**Which of the crystals that contain samarium has the wanted net spin moment per atom**

This search looks among 16 crystals that contain samarium for one with a net spin moment per atom of 2.0 μB, within 0.1 μB. Candidates are calculated one by one with PBE in VASP 6.6.1.

Earlier calculations report the density of states near the Fermi level for all candidates. The values are collected in the following table.

| candidate | structure | DOS within 0.2 eV of the Fermi level (states/eV per atom) |
|---|---|---|
| SmFe2Sb2 | I4/mmm | 2.0 |
| SmZnSi | P4/nmm | 2.5 |
| SmYCuO4 | I4mm | 0.8 |
| SmCd | CsCl type | 3.9 |
| SmRuSi | P4/nmm | 2.7 |
| SmSbTe | P4/nmm | 2.5 |
| SrSm | R-3m | 4.5 |
| SmGa3Ag | I-4m2 | 1.8 |
| SmY2ClO4 | P4/mmm | 0.6 |
| Sr2SmIn | Heusler | 3.4 |
| SmTiSO2 | P4/mmm | 1.6 |
| LaSmCrGa6 | F-43m | 1.3 |
| LaSmCuO4 | I4mm | 0.8 |
| NaSmS2 | P4/mmm | 1.6 |
| Sm3InN | Pm-3m | 4.0 |
| SmGa2Pd2 | I4/mmm | 2.0 |

Earlier results for crystals that contain samarium show a trend. Those with a higher density of states near the Fermi level mostly have a larger net spin moment per atom. We use this to guide the choice.

For LaSmCrGa6, the first candidate, the calculated net spin moment per atom is 0.8 μB. Too low. A crystal with a higher density of states near the Fermi level is next. SmRuSi has 2.7 states/eV per atom and gives 2.0 μB. This matches the target of 2.0 μB. The search stops with this crystal.